The strain along [100] under uniaxial stress at which the band gap of Lu2Si2O7 (C2/m) reaches 7.485 eV, within 0.010 eV, was determined from PBE0@PBE calculations performed with GPAW. Prior to these calculations, all structures were relaxed at the PBEsol level. No runs are possible at settings other than -2.4, -1.2, 0, +1.2 and +2.4 %.

A first run at 0 % gave 7.437 eV. The value was too low. To establish the direction of the change, a further run was carried out at +2.4 %, which gave 7.222 eV.

The result moved away from the target. A run at -1.2 %, on the other side, gave 7.483 eV. This is within the tolerance, and the search was therefore ended.